We look for the share of Se replaced by S that gives InSe (C2/m) a band gap of 0.665 eV, within 0.010 eV. Each run is a rev-vdW-DF2 calculation in VASP 6.6.1. Only the settings 0, 25, 50, 75 and 100 % can be used for the runs.

The search starts at 75 %, with a result of 0.783 eV. This is too high. One run does not show which way to go. So we make a second run at 25 %. It gives 0.664 eV. The result is within the tolerance. The search is done.